## Screening crystals of space group Pmn2_1 for a target formation energy

Using PBEsol in CP2K, candidates from 11 crystals of space group Pmn2_1 are calculated one after another to find a formation energy of -0.352 eV/atom, within 0.030 eV/atom. Each candidate's mean nearest-neighbour distance, known from earlier calculations, appears in the following table.

| candidate | mean nearest-neighbour distance (Å) |
|---|---|
| In2AsP | 2.5797 |
| Ga2SeS | 2.3950 |
| Al2SeS | 2.3810 |
| NiRuSi2 | 2.3367 |
| NbCo2MoSi2 | 2.3615 |
| ZrTiSi2 | 2.5340 |
| Ru2SiGe | 2.4639 |
| Ba2CdHgO4 | 2.3573 |
| TiNiGe2 | 2.4675 |
| NiCuAgSn | 2.6317 |
| In2SeS | 2.5936 |

In earlier results for crystals of space group Pmn2_1, the formation energy is mostly higher where the mean nearest-neighbour distance is larger. This is used to choose the next candidate.

1. For NbCo2MoSi2, the first candidate, the formation energy comes out as -0.616 eV/atom.
2. With the result too low, Ga2SeS is chosen for its larger mean nearest-neighbour distance of 2.3950 Å. It yields -0.510 eV/atom.
3. According to a straight line through the last two points, a mean nearest-neighbour distance of about 2.4449 Å should meet the target. The closest remaining choice, Ru2SiGe at 2.4639 Å, gives -0.370 eV/atom.

That value lies close enough to -0.352 eV/atom, and this crystal ends the search after three runs.